There are 12 crystals that contain silicon. We need one with a minimum direct gap of 4.899 eV within 0.100 eV. Each candidate is run separately with PBE in VASP 6.6.1. Mean nearest-neighbour distance for each candidate, known from earlier calculations:

```
candidate    structure  mean nearest-neighbour distance (Å)
Si3SnO8           C2/m                                1.818
Al4SiO8           C2/m                                1.779
LiSiNO          Pca2_1                                1.729
CdSi2PbO7           C2                                1.746
HfSi2GeO8           Pm                                1.853
SiGeN2O             Cc                                1.707
YNbSi2O8         I-4m2                                1.732
SiC7             P-43m                                1.635
HfSiO4            P2_1                                1.731
Zn4SiGeO8          I-4                                1.794
ZrSiO4           P-6m2                                1.712
Zr2PdPtSiGe       Pmm2                                2.648
```

In earlier results for crystals that contain silicon, mean nearest-neighbour distance and minimum direct gap mostly move in opposite directions. A larger mean nearest-neighbour distance points to a smaller minimum direct gap. The next candidate is picked on that basis. We start with HfSiO4. Result: 4.689 eV. Too low, so we look for a smaller mean nearest-neighbour distance. ZrSiO4 has 1.712 Å. It gives 4.849 eV. This crystal fits the target 4.899 eV. The search ends here, after two runs.